Search among crystals that contain zirconium for a target maximum zone-centre phonon frequency without LO shift

Target: maximum zone-centre phonon frequency without LO shift of 213 cm⁻¹, tolerance 30 cm⁻¹. Candidates: 13 crystals that contain zirconium. Method: PBE. Program: VASP. Calculations are made one candidate at a time.

The following table gives the mean atomic mass of every candidate, which is available in advance.

\begin{tabular}{lrr}
\hline
candidate & structure & mean atomic mass (u) \\
\hline
ZrGa3 & I4/mmm & 75.1 \\
ZrCdSeC & P3m1 & 73.7 \\
Mg2ZrTiO6 & Amm2 & 28.4 \\
ZrHfO4 & I-4m2 & 55.6 \\
ZrSe & NiAs type & 85.1 \\
YZr & WC type & 90.1 \\
ZrHf & WC type & 134.9 \\
Mg2ZrSiO6 & R3 & 26.4 \\
Zr2HfTiS8 & I-42m & 55.4 \\
Zr3Hf2O10 & I4/mmm & 52.7 \\
BaSrZrHfO6 & Pmmm & 59.1 \\
ZrN & rock salt & 52.6 \\
Mg2ZrO4 & spinel & 29.1 \\
\hline
\end{tabular}

In earlier results for crystals that contain zirconium, crystals with a higher mean atomic mass mostly had a lower maximum zone-centre phonon frequency without LO shift, and this is used to direct the search.

Candidate 1: Zr3Hf2O10. Calculated maximum zone-centre phonon frequency without LO shift: 670 cm⁻¹. To lower the result, YZr is chosen, whose mean atomic mass is higher (90.1 u). Its value is 134 cm⁻¹. A straight line through the last two results puts the target at a mean atomic mass of about 84.6 u. Of the remaining candidates, ZrSe (85.1 u) comes nearest. It gives 213 cm⁻¹. This crystal meets the criterion, which concludes the search.